Among 14 crystals of space group R3m, I searched for a volume per atom of 17.8 Å³ within 0.6 Å³, running PBEsol in VASP for one candidate at a time.

Known beforehand for each candidate is its mean atomic mass:

| candidate | mean atomic mass (u) |
|---|---|
| TiNbAlC | 44.9 |
| Li4CdRh2Pb | 69.1 |
| HfCrCN | 64.1 |
| InSiP | 58.0 |
| Al2CuAg | 56.3 |
| SrHfO2 | 74.5 |
| Zr4Te3SeS4 | 79.6 |
| ScGaCuO4 | 34.6 |
| MgRh4O8 | 43.4 |
| InFeO3 | 43.7 |
| LiGaTe2 | 83.0 |
| TaMoN | 97.0 |
| AgGaS2 | 60.4 |
| Sc4Al3N7 | 25.6 |

The choice is guided by earlier results for crystals of space group R3m, where a higher mean atomic mass mostly came with a larger volume per atom.

The calculated volume per atom of Sc4Al3N7, the first candidate, is 10.0 Å³. Below target, so the next candidate has a higher mean atomic mass: Al2CuAg at 56.3 u. It gives 15.0 Å³. Linear estimate from the last two points: mean atomic mass about 73.5 u. Nearest candidate left: SrHfO2 at 74.5 u. Result: 18.2 Å³. The answer is SrHfO2, with 18.2 Å³ against a target of 17.8 Å³, after three runs.